The biaxial strain in the (0001) plane is adjusted until the volume per atom of ZnHgS2 (P3m1) lies within 0.040 Å³ of 22.061 Å³. Each run uses Stillinger-Weber as implemented in LAMMPS. The calculations are available only at the following settings: -3.6, -2.4, -1.2 and 0 %.

The search begins at 0 %, which gives 22.314 Å³. The last result was too high. The correction follows from the fact that stretching a crystal usually gives it more volume. The next run was made at -2.4 %. This gave 21.774 Å³. Following a straight line through the two latest results, the target should lie near -1.1 %. The run is made at -1.2 % and yields 22.043 Å³. The target of 22.061 Å³ is met at -1.2 %, where the result is 22.043 Å³.